To identify which of 12 crystals of three elements reaches a minimum direct gap of 4.7 eV, within 0.1 eV, the candidates are calculated in turn with AM05 in SIESTA 5.4.2. Prior to these calculations, the structures had been relaxed with LDA. The mean atomic mass of each candidate is already known and is listed below.

```
candidate	mean atomic mass (u)
Li2MnO3 (C2/m)	19.47
Ga3As2P (P3m1)	65.00
ZnBe5O6 (Cm)	17.20
MgZnSe2 (P6_3mc)	61.91
Si3GeO8 (C2/m)	23.74
MgSiAs2 (Pna2_1)	50.56
Al3As2P (P3m1)	43.63
HfSi3O8 (C2/m)	32.56
Be5CdO6 (Cm)	21.12
MgZnO2 (R3m)	30.42
Fe3RuC4 (R3)	39.58
Sc2Si2O7 (C2/m)	23.46
```

Earlier results for crystals of three elements indicate that a higher mean atomic mass mostly comes with a smaller minimum direct gap, and the candidates are chosen with this in mind. A minimum direct gap of 3.3 eV is obtained for the first candidate, HfSi3O8. The value lies below the target. The next candidate, ZnBe5O6, has a lower mean atomic mass (17.20 u) and yields 4.6 eV. The target of 4.7 eV is met by ZnBe5O6, with 4.6 eV, after two runs.